Calculations with r2SCAN+D3(BJ) in GPAW 26.7.0 are made for one candidate after another, to find which of 9 crystals that contain nitrogen has a band gap of 2.34 eV within 0.10 eV. Structural relaxation had been carried out earlier with PBE, not with the method of these calculations. Known values of the mean atomic mass for the candidates are as follows.

```
candidate,structure,mean atomic mass (u)
Al2Ga2P3N,Pm,38
Cu2NF,P-4m2,40
Li2PbAsN,P4/mmm,62
GaSbAsN,Pmm2,70
AlGa2As2N,Imm2,55
GaInN2,P-4m2,53
ZnSiN2,Pna2_1,30
Al2Ga2As2PN,Cm,49
Al3Ga2InN6,Cm,35
```

The choice is guided by earlier results for crystals that contain nitrogen: in these, a higher mean atomic mass mostly accompanies a smaller band gap.

The search begins with Cu2NF. Its band gap is calculated as 0.00 eV. The value lies below the target. The next candidate has a lower mean atomic mass: Al3Ga2InN6, at 35 u, which gives 2.49 eV. Drawing a straight line through the two latest results gives a mean atomic mass of about 35 u. Al2Ga2P3N, with 38 u, is closest among those left and yields 1.44 eV. Status: no match. Wanted mean atomic mass: between 35 u and 38 u, as inferred from the results so far and the search rule. Untried candidates in that range: none. Closest result: Al3Ga2InN6, 2.49 eV.